The target is a minimum direct gap of 0.559 eV for GaInN2 (R3m), within 0.004 eV. I varied the strain along [0001] under uniaxial stress and calculated each setting with r2SCAN in VASP. Before these calculations, the structures were relaxed with PBEsol. At the moment the only settings I can compute are -0.5, 0, +0.5 and +1 %.

At +1 %, the first result is 0.503 eV. My first run sat at the very end of the available settings. Its value came out too low. So the search can only move in one direction. I ran +0.5 % next. The result is 0.532 eV. Drawing a straight line through the last two points puts the target near +0.03 %. The nearest setting I can use is 0 %. It gives 0.559 eV. That is within the tolerance, so the search stops here.